**Adjustment of the band gap of Al4Sb3P (P-43m) by variation of biaxial strain in the (001) plane**

The target is a band gap of 1.33 eV ± 0.02 eV for Al4Sb3P (P-43m). The biaxial strain in the (001) plane is varied, and each setting is evaluated with GLLB-SC in GPAW. The crystal structures used here had previously been relaxed with PBEsol. The runs are restricted to the settings -3, -2, -1 and 0 %.

Starting at 0 % gave 1.72 eV. The first run was made at the extreme end of the available settings, and its result was too high. Only settings on one side therefore remain, and −1 % was taken next. It gave 1.59 eV. Joining the last two results by a straight line puts the target at roughly −3.0 %. At −3 %, the nearest available setting, the result was 1.32 eV. With this result inside the tolerance, the search was concluded after three runs.